**Biaxial strain in the (001) plane as a control on the Poisson's ratio of GaBAs2 (P-4m2)**

The task was to find the biaxial strain in the (001) plane that brought the Poisson's ratio of GaBAs2 (P-4m2) to 0.243, within 0.002. Calculations were done with PBEsol in Quantum ESPRESSO 7.5. Only the settings -2.4, -1.2, 0, +1.2 and +2.4 % were accessible to the calculations.

The search began at +1.2 %, with a result of 0.209. The result fell short of the target. To find the direction, a second run followed at 0 %, which gave 0.220. A straight line through the last two runs reached the target at about −2.5 %. The nearest available setting was −2.4 %, which gave 0.242. This was within the tolerance, and the search ended after three runs.

The runs described above are summarised below in chronological order.

```
strain (%)  Poisson's ratio
1.2                   0.209
0                     0.220
−2.4                  0.242
```